## The elastic constant C12 across crystals that contain barium: finding a match to a target

We have 13 crystals that contain barium and want one with an elastic constant C12 of 43.1 GPa, give or take 3.0 GPa. The elastic constant C12 is obtained from SevenNet-0 calculations in SevenNet, for one candidate after another. From earlier calculations, the candidates have these values of mean nearest-neighbour distance:

| candidate | structure | mean nearest-neighbour distance (Å) |
|---|---|---|
| Ba4TlCdSn2 | R-3m | 3.6941 |
| Ba2TiTaO6 | Fm-3m | 2.2075 |
| BaCaNb2O6 | P4/mmm | 2.2166 |
| Ba3VGa3Si2O14 | P321 | 1.8698 |
| BaSrNb2O6 | P4/mmm | 2.2291 |
| Ba3Y2O5F2 | I4/mmm | 2.4233 |
| BaF2 | fluorite | 2.7169 |
| Ba2GaAuO4 | P4/mmm | 2.3093 |
| BaFe2AsP | I4mm | 2.4550 |
| BaCaSn2O6 | P4/mmm | 2.2212 |
| Ba3Sn2O7 | I4/mmm | 2.2657 |
| Ba3Mg2CdB3O9F3 | R3 | 1.7758 |
| BaTiTe3 | P6_3/mmc | 3.0053 |

Earlier results for crystals that contain barium show that those with a larger mean nearest-neighbour distance mostly have a lower elastic constant C12. This guides the choice of the next candidate. The search begins with Ba3Mg2CdB3O9F3, which gives 66.9 GPa. To bring the value down, we pick Ba2TiTaO6, whose mean nearest-neighbour distance of 2.2075 Å is larger. This yields 105.2 GPa. Contrary to the rule of thumb, Ba2TiTaO6 takes us further from the target. The mean nearest-neighbour distance is clearly not the only factor, and the search goes on. To bring the value down, we pick BaTiTe3, whose mean nearest-neighbour distance of 3.0053 Å is larger. This yields 31.9 GPa. From a straight line through the last two results, the target should lie at a mean nearest-neighbour distance of about 2.8834 Å. Among the remaining crystals, BaF2 is closest with 2.7169 Å. Its result is 44.9 GPa. So this crystal is the answer, matching 43.1 GPa closely enough.